For Y3Ge6N11 (P4bm), the minimum direct gap is to be brought to 2.833 eV, within 0.002 eV, by choice of biaxial strain in the (001) plane. Each run is a calculation with PBEsol in GPAW 26.7.0. The set of settings for which results can be obtained is limited to 0, +0.5, +1 and +1.5 %.

The first run, at 0 %, gives 2.838 eV.

The first run, made at the end of the available range, gave too high a value. This leaves the settings on one side only. Of these, +1 % is next, and it yields 2.766 eV.

The results at 0 % and +1 % bracket the target. A run at +0.5 %, which lies between them, gives 2.832 eV.

The tolerance is met, so no further run is needed.

Interpolation between the runs gives about +0.417 % for exactly 2.833 eV.

The table below collects every run described so far, in the sequence in which they were performed.

| strain (%) | minimum direct gap (eV) |
|---|---|
| 0 | 2.838 |
| 1 | 2.766 |
| 0.5 | 2.832 |